Which biaxial strain in the (111) plane gives Al3GaP4 (P-43m) a mean nearest-neighbour distance of 2.370 Å, within 0.001 Å? To find out, we ran PBE calculations in Quantum ESPRESSO 7.5 at several settings. We were able to run the calculations at -1.6, -0.8, 0, +0.8 and +1.6 %, and at no other settings.

The first run, at 0 %, gives 2.382 Å.

With the value too high, the choice of the next setting follows from the fact that stretching a crystal usually moves its atoms apart. Accordingly, -1.6 % is tried next, and it yields 2.359 Å.

From a straight line through the latest two values, the target falls at roughly -0.83 %. Running the nearest setting, -0.8 %, gives 2.371 Å.

This is within the tolerance of the target, so the search ends here.